Among 12 crystals of three elements, one is sought with an effective electron mass of 0.995 mₑ, within 0.030 mₑ. Since each effective electron mass must be calculated with PBEsol in VASP, the candidates are taken one by one.

The minimum direct gap of each candidate is known from earlier calculations and is listed in the following table.

| candidate | structure | minimum direct gap (eV) |
|---|---|---|
| BaPdTe | I4_1md | 0.4 |
| SrSi6N8 | Imm2 | 3.5 |
| RbLaSe2 | R-3m | 2.5 |
| TaNO | P2_1/c | 2.1 |
| MoTe3O12 | P4/m | 0.8 |
| ZnSiO3 | Ibam | 3.6 |
| Ga2Se2S | Cm | 0.6 |
| LiTaO3 | Pnma | 2.6 |
| AgPO3 | R-3 | 1.2 |
| Si7SnC8 | F-43m | 1.3 |
| CrW3O12 | Cm | 1.2 |
| MgPbS2 | R3m | 1.7 |

Earlier results for crystals of three elements show that those with a larger minimum direct gap mostly have a larger effective electron mass. This guides the choice of the next candidate.

1. Starting with TaNO, the effective electron mass is found to be 0.788 mₑ.
2. Since the value lies below the target, LiTaO3 follows, with its larger minimum direct gap of 2.6 eV. It yields 0.997 mₑ.

Since this is within the tolerance, this crystal is the one that was looked for.